Setting the distance to the site's neighbours of TiSiO4 (Cmmm) by share of O replaced by F

Which share of O replaced by F gives TiSiO4 (Cmmm) a distance to the site's neighbours of 2.0911 Å? A deviation of up to 0.0020 Å is accepted. The distance to the site's neighbours is calculated with PBE in SIESTA. The available settings are 0, 6.25, 12.5 and 25 %. No others can be computed.

We start at 25 % and get 2.1037 Å. The result is too high, and the first run sat at the edge of the range. So only one direction is left. Running 6.25 % gives 2.0861 Å. A straight line through the last two runs reaches the target near 11.6 %. The nearest available setting is 12.5 %, which gives 2.0909 Å. This meets the target, 2.0911 Å, within the tolerance. The search took three runs.